Which of 12 crystals of three elements has a band gap of 1.4 eV, within 0.2 eV? We calculate the band gap one candidate at a time with HSE06@PBE in GPAW. We took structures that had already been relaxed with PBEsol.

The following table gives the known mean atomic mass of each candidate.

```json
[
  {"candidate": "Mg4ZnO5", "structure": "C2/m", "mean atomic mass (u)": 24},
  {"candidate": "Rb2AgSb", "structure": "Cmcm", "mean atomic mass (u)": 100},
  {"candidate": "HfSi5N8", "structure": "I-4", "mean atomic mass (u)": 31},
  {"candidate": "PbZrO3", "structure": "Pnma", "mean atomic mass (u)": 69},
  {"candidate": "Zn3CdO4", "structure": "Pm", "mean atomic mass (u)": 47},
  {"candidate": "ZrHf3O8", "structure": "P-4m2", "mean atomic mass (u)": 63},
  {"candidate": "Al4N3F3", "structure": "C2", "mean atomic mass (u)": 21},
  {"candidate": "LiPN2", "structure": "I-42d", "mean atomic mass (u)": 16},
  {"candidate": "RbBaI3", "structure": "Pnma", "mean atomic mass (u)": 121},
  {"candidate": "CdPbTe2", "structure": "Cm", "mean atomic mass (u)": 144},
  {"candidate": "GaPO4", "structure": "P3_121", "mean atomic mass (u)": 27},
  {"candidate": "NbNO5", "structure": "P4/nmm", "mean atomic mass (u)": 27}
]
```

Among crystals of three elements, a higher mean atomic mass has mostly gone with a smaller band gap in earlier results. We use that to guide the choice. The first candidate is Mg4ZnO5, and its band gap comes out as 5.4 eV. The result is too high, so the next mean atomic mass should be higher. RbBaI3 has 121 u. It gives 4.6 eV. The value lies above the target, and CdPbTe2, whose mean atomic mass of 144 u is higher, is tried next. The result is 1.4 eV. So this is the one, and no further candidates need checking.